The density of states near the Fermi level of Ta3AlC2 (P6_3/mmc) should come to 0.23 states/eV per atom, within 0.01 states/eV per atom. Runs with PBE in VASP 6.6.1 search for the biaxial strain in the (0001) plane that gives it. We can run at -2, -1, 0, +1 and +2 % only.

Starting at 0 % gives 0.20 states/eV per atom.

The result is too low. To find the direction, a second run is made at −1 %, which gives 0.18 states/eV per atom.

Wrong direction. Next is +1 %, on the other side, which gives 0.23 states/eV per atom.

The target, 0.23 states/eV per atom, is reached within tolerance, so the search ends here after three runs.

The table lists every run from this page in the order it was made.

\begin{tabular}{lr}
\hline
strain (\%) & DOS within 0.4 eV of the Fermi level (states/eV per atom) \\
\hline
0 & 0.20 \\
-1 & 0.18 \\
1 & 0.23 \\
\hline
\end{tabular}